Finding the biaxial strain in the (010) plane that gives Si3GeSn4 (Pmm2) a set density

At which biaxial strain in the (010) plane would the density of Si3GeSn4 (Pmm2) come to 4.586 g/cm³, within 0.020 g/cm³? We answered this with rSCAN runs in VASP. Only the settings -2.4, -1.2, 0, +1.2 and +2.4 % were accessible to the calculations.

A first run at −2.4 % gave 4.918 g/cm³. The value was too high. Since stretching a crystal usually lowers its density, the next run used 0 %, which gave 4.754 g/cm³. From a straight line through the last two points, the target lay at about +2.5 %. The run at +2.4 %, the nearest setting, gave 4.589 g/cm³. The value was within the tolerance, which ended the search.